### Finding the share of Sc replaced by Zr that gives Sc6GaTe2 (P-62m) a set density

Using PBEsol in VASP 6.6.1, we searched for the share of Sc replaced by Zr giving a density of 7.634 g/cm³ for Sc6GaTe2 (P-62m), to within 0.100 g/cm³. Only the settings 0, 16.7, 66.7, 83.3 and 100 % were accessible to the calculations.

Starting at 83.3 %, we obtained 7.210 g/cm³.

The value was below the target, and the direction was not yet known, so we tried 100 % next. This gave 7.580 g/cm³. That result lay close enough to the target of 7.634 g/cm³, so no further runs were made.